## Screening sheets that contain oxygen for a specified effective electron mass

The question is which of 9 sheets that contain oxygen reaches an effective electron mass of 0.362 mₑ to within 0.070 mₑ. Candidates are calculated one after another with r2SCAN+rVV10 in the unnamed plane-wave code. The minimum direct gap of each candidate is known from earlier calculations and is listed below.

| candidate | form | minimum direct gap (eV) |
|---|---|---|
| ZnSn2O3 | single layer | 2.502 |
| V2MoO8 | single layer | 2.084 |
| W4S3O5 | single layer | 1.990 |
| ZnPb2O3 | single layer | 2.359 |
| TiGeO3 | single layer | 2.313 |
| V2O5 | 2 layers | 2.438 |
| ZnPbO2 | 3 layers | 1.727 |
| MgGeSn2O4 | single layer | 2.710 |
| PbSeO3 | 2 layers | 3.834 |

Earlier work on sheets that contain oxygen shows that a larger minimum direct gap is mostly found together with a larger effective electron mass, and this is used to direct the search.

The first candidate is PbSeO3, and its effective electron mass comes out at 1.386 mₑ. Since the value lies above the target, MgGeSn2O4 is chosen for its smaller minimum direct gap of 2.710 eV. Its result is 1.490 mₑ. The result for MgGeSn2O4 moved away from the target, contrary to the working rule, so the minimum direct gap is not all that counts. The search continues. Since the value lies above the target, TiGeO3 is chosen for its smaller minimum direct gap of 2.313 eV. Its result is 5.511 mₑ. Deviation from the rule for TiGeO3: result further from target. The minimum direct gap is not all that counts. Search continued. Since the value lies above the target, ZnPbO2 is chosen for its smaller minimum direct gap of 1.727 eV. Its result is 0.375 mₑ. The result matches the target of 0.362 mₑ, so this crystal is the one looked for, found after four runs.